The question addressed was at which biaxial strain in the (001) plane the strain normal to the plane of TiO2 (I4_1/amd) attains 3.76 %, within 0.50 %. It was answered by PBE calculations performed with the unnamed code. Only the settings -3, -1.5, +1.5 and +3 % can be used for the runs.

A first calculation was made at -3 %, yielding 4.89 %.

So far the result is too high. It is known that a crystal that is stretched in a plane usually gets thinner across it. Accordingly, -1.5 % is chosen as the next setting, and 2.34 % is obtained.

The search is ended without a suitable setting. For the neighbouring settings -3 % and -1.5 %, results on either side of 3.76 % were obtained, and neither lies within the tolerance. The nearest result, 4.89 %, was given by -3 %. Linear interpolation between the two places the target at about -2.3 %.